## Finding the share of In replaced by Al that gives Sc3In2N5 (R-3m) its wanted density

Which share of In replaced by Al gives Sc3In2N5 (R-3m) a density of 5.760 g/cm³, within 0.090 g/cm³, is the question here, and calculations with PET-MAD-S 1.6 in UPET settle it. Runs are available at 0, 25, 50, 75 and 100 % and at no other settings.

Starting at 100 %, we find 4.275 g/cm³. With the first run at the edge of the range and its value too low, every remaining candidate lies on one side. The search turns to 75 % and obtains 4.782 g/cm³. A straight line through the last two runs reaches the target at about 27 %. The nearest available setting is 25 %, and it gives 5.706 g/cm³. The value now falls within the tolerance, which ends the search after three runs.